The aim is to identify, among 11 sheets that contain silicon, one with an ionisation energy of 5.441 eV within 0.060 eV, and to this end the candidates are calculated one at a time with rVV10 in the unnamed plane-wave code.

Earlier calculations have already provided the band gap for every candidate, and these values are collected below.

```
candidate           form  band gap (eV)
SiTe2           2 layers           0.83
Cr2SiGeTe6  single layer           0.41
In2SiS3     single layer           2.25
Al2Si4O11       2 layers           4.01
ScSiSe3         4 layers           1.23
SiS2            3 layers           1.34
Cr2SiGeSe6      2 layers           0.76
SiP             2 layers           1.34
CrSiTe3         2 layers           0.55
SiSbTe3         4 layers           0.46
SiBiTe3     single layer           1.32
```

Previous results for sheets that contain silicon suggest a common trend: where the band gap is larger, the ionisation energy is mostly higher as well, and the search draws on this.

The first crystal calculated is SiS2, which gives 6.613 eV. Because the value exceeds the target, Cr2SiGeTe6 is tried next, since its band gap of 0.41 eV is smaller. It returns 5.097 eV. From a straight line through the last two results, the target should correspond to a band gap of roughly 0.62 eV, and the nearest remaining candidate, CrSiTe3 with 0.55 eV, gives 5.161 eV. With the value too low, the next choice is SiTe2, which has a larger band gap of 0.83 eV and gives 5.113 eV. Contrary to what the rule of thumb suggests, the value for SiTe2 lies further from the target, and the band gap clearly does not account for everything. The search proceeds nonetheless. With the value too low, the next choice is SiBiTe3, which has a larger band gap of 1.32 eV and gives 5.472 eV. It follows that this is the crystal being looked for, found after five runs.